**Finding the biaxial strain in the (001) plane at which MgMn2Se3 (Cmcm) reaches a target maximum atomic spin moment**

The goal is a maximum atomic spin moment of 4.52 μB for MgMn2Se3 (Cmcm), within 0.01 μB, by adjusting the biaxial strain in the (001) plane. The runs below were done with PBEsol in CP2K. All structures used here come from an earlier relaxation with PBE. Runs can be set up at -1.5, 0, +1.5 and +3 %, but not at any setting other than these.

At -1.5 % the result is 4.49 μB.

At an end of the range, the first value was too low. There is nothing further out to try, so the search steps inward to +1.5 %, where the value is 4.55 μB.

Fitting a straight line to the last two runs gives roughly 0.0 %. Taking the nearest available setting, 0 %, the result is 4.52 μB.

This result is close enough to 4.52 μB, and the search ends after three runs.